We require a crystal, from 14 crystals of the CsCl type, whose Debye temperature is 436 K (tolerance 20 K). Each candidate is calculated in turn with Quantum ESPRESSO at the PBEsol level. The table below lists the volume per atom of every candidate, as obtained in earlier calculations.

| candidate | volume per atom (Å³) |
|---|---|
| RbBr | 33.36 |
| CsBr | 37.96 |
| BaZn | 31.41 |
| KBr | 30.13 |
| BeNi | 8.62 |
| FeRh | 13.07 |
| FeSi | 10.18 |
| LiTl | 19.88 |
| YMg | 26.50 |
| GaCo | 11.42 |
| ZrOs | 17.12 |
| BaLi | 40.63 |
| RuSi | 12.31 |
| ReW | 15.15 |

Earlier results for crystals of the CsCl type show that those with a larger volume per atom mostly have a lower Debye temperature. This guides the choice of candidates. We began with ReW, which gives 362 K. The value falls short of the target. We therefore moved to FeSi, whose volume per atom is smaller at 10.18 Å³, and obtained 654 K. From the last two results, a linear estimate puts the target at a volume per atom of roughly 13.89 Å³. Among those left, FeRh is nearest with 13.07 Å³. It yielded 423 K. The result lies within tolerance of the target of 436 K, so the search closes with this crystal.